A search of films that contain sodium for a given ionisation energy

The task is to find, among 14 films that contain sodium, one with an ionisation energy of 6.35 eV ± 0.10 eV. Candidates are calculated one after another with PBE in VASP 6.6.1. For each candidate, the table lists the band gap obtained in earlier calculations.

| candidate | crystal structure | film | band gap (eV) |
|---|---|---|---|
| NaBr(001) | rock salt | 12.1 Å | 4.185 |
| Na3Ag2Cl5(100) | C2/m | 22.9 Å | 2.359 |
| NaLaSeO(11-20) | R3m | 12.0 Å | 1.778 |
| NaBiF4(11-20) | R-3m | 4.1 Å | 4.381 |
| Na3PSe4(100) | P-42_1c | 11.1 Å | 1.499 |
| Na2LiGaAs2(110) | Cmce | 13.9 Å | 0.710 |
| Na2SO4(001) | Fddd | 6.2 Å | 4.576 |
| NaYS2(11-20) | R-3m | 6.0 Å | 1.694 |
| NaAuO2(100) | C2/m | 11.9 Å | 0.895 |
| Na2Li4Te3(111) | – | 11 Å, Na at the surface | 1.630 |
| Na3AsSe4(100) | P-42_1c | 7.4 Å | 1.546 |
| Na2Se(110) | antifluorite | 19.4 Å | 1.914 |
| NaInF4(11-20) | R-3m | 3.9 Å | 4.776 |
| Na2TeO3(100) | Pma2 | 21.2 Å | 2.593 |

In earlier results for films that contain sodium, those with a larger band gap mostly also had a higher ionisation energy. This trend is used to decide which candidate to try next. The first run is for Na3AsSe4(100) and gives 5.75 eV. The value is too low, so the search turns to a larger band gap: Na2Se(110), at 1.914 eV, gives 4.62 eV. With Na2Se(110) the value moved away from the target, contrary to the rule of thumb. The band gap evidently does not decide everything, and the search goes on. Because the last result falls short of the target, NaBr(001) is taken next for its larger band gap of 4.185 eV. Its result is 6.42 eV. This value satisfies the tolerance, and the search among the crystals stops with this one.